The aim is to find the pressure at which GaIn2BN4 (Cm) has a volume per atom of 13.0 Å³ to within 0.1 Å³, using GFN1-xTB in tblite 0.8.0. We can carry out calculations at 0, 2, 4 and 6 GPa, and at no other settings.

At 2 GPa the result is 12.8 Å³. Pressure lowers the volume per atom, as is well established. With the value too low, the search moves to 0 GPa and obtains 13.1 Å³. That falls within the tolerance, which ends the search after two runs.